This experiment searches 9 crystals of space group R-3m for a minimum direct gap of 1.06 eV, allowing 0.06 eV either way. Each candidate is calculated separately with PBE, using FLEUR MaX-R8.1.

The mean atomic mass of each candidate is already known and is listed below.

```
candidate	mean atomic mass (u)
HgPb3Se4	142.26
Mg2PBr	39.87
ZnPb3Se4	125.36
InCuO2	52.59
Al3In2N5	38.06
CdPb3Se4	131.24
SrZnS2	54.28
Pb4SeS3	125.49
Sr2TeO	79.71
```

Earlier results for crystals of space group R-3m show that those with a higher mean atomic mass mostly have a smaller minimum direct gap. This guides the choice of the next candidate. Starting with HgPb3Se4, the calculated minimum direct gap is 0.50 eV. The value is too low, so the search turns to a lower mean atomic mass: ZnPb3Se4, at 125.36 u, gives 0.26 eV. This runs against the rule of thumb: the result for ZnPb3Se4 lies further from the target. The mean atomic mass is therefore not the only thing that matters, and the search proceeds. Since the value is too low, the next crystal should have a lower mean atomic mass. The choice is Sr2TeO, at 79.71 u, and it yields 1.09 eV. This value satisfies the tolerance, and the search among the crystals stops with this one.